The target is an elastic constant C11 of 144 GPa within 10 GPa. Candidates are 11 crystals of space group P-6m2, calculated successively with SevenNet-0 in SevenNet 0.13.0.

Earlier calculations give the volume per atom of each candidate:

| candidate | volume per atom (Å³) |
|---|---|
| Pd4SiGe | 14.84 |
| NbCo6Mo | 11.85 |
| ZrNb3N4 | 11.21 |
| Ru8SiGe3 | 14.05 |
| TaNbCN | 11.42 |
| Na3BrCl2 | 24.76 |
| Mg5HgO6 | 12.74 |
| Al5Co3Ru2 | 14.09 |
| Co3Ru3WMo | 13.22 |
| TiCo2Ag | 14.00 |
| Hf3MoN4 | 11.25 |

For crystals of space group P-6m2, earlier results link a larger volume per atom mostly to a lower elastic constant C11. This guides the selection. We start with TaNbCN, whose elastic constant C11 comes out as 424 GPa. To lower the result, the next candidate has a larger volume per atom: Pd4SiGe at 14.84 Å³, yielding 144 GPa. This crystal meets the target of 144 GPa, ending the search after two runs.